## Progress on a search of crystals of two elements by shear modulus

Which of the 15 crystals of two elements reaches a shear modulus of 23.6 GPa, within 3.0 GPa? We answer this by calculating candidates one at a time with SevenNet-0 in SevenNet 0.13.0. We start from the volume per atom of each candidate, which earlier calculations provide:

| candidate | structure | volume per atom (Å³) |
|---|---|---|
| ZnSe | wurtzite | 23.70 |
| Nb2S5 | I4/mmm | 34.49 |
| NiRh3 | Cu3Au type | 13.55 |
| RbCl | rock salt | 37.81 |
| HfN | zinc blende | 14.79 |
| RuO2 | Pa-3 | 9.79 |
| ScBi | rock salt | 27.64 |
| LaAs | rock salt | 29.50 |
| Si3C | R3m | 14.47 |
| GeSe | rock salt | 23.16 |
| ThSn3 | Cu3Au type | 26.96 |
| NbN | wurtzite | 13.41 |
| CoW | R-3m | 13.36 |
| SiGe | zinc blende | 21.91 |
| RbF | CsCl type | 20.71 |

Among crystals of two elements, a larger volume per atom has mostly gone together with a lower shear modulus in earlier results. That trend helps decide which candidate to try next.

Our first calculation was for HfN. Its shear modulus is 32.6 GPa.

That is too high, so the next candidate should have a larger volume per atom. We chose SiGe, whose volume per atom is 21.91 Å³, and it gives 31.5 GPa.

The target lies lower, so we went to a crystal with a larger volume per atom: ZnSe, at 23.70 Å³, which gives 22.6 GPa.

This is within the tolerance, so this crystal is the one sought.